# LaZn2 (Imma): setting the in-plane stress by varying the biaxial strain in the (010) plane

At which biaxial strain in the (010) plane does the in-plane stress of LaZn2 (Imma) come to -1.1 GPa, within 0.1 GPa? This was determined from PBEsol calculations in Quantum ESPRESSO 7.5. Calculations can be carried out at -1.5, -0.75, +0.75 and +1.5 % only.

A first calculation was made at +0.75 %, giving 0.6 GPa.

The value so far is too high. Since more stretching needs more tensile stress, the next run uses -1.5 %, which gives -1.1 GPa. With this, the tolerance is satisfied and the search was stopped.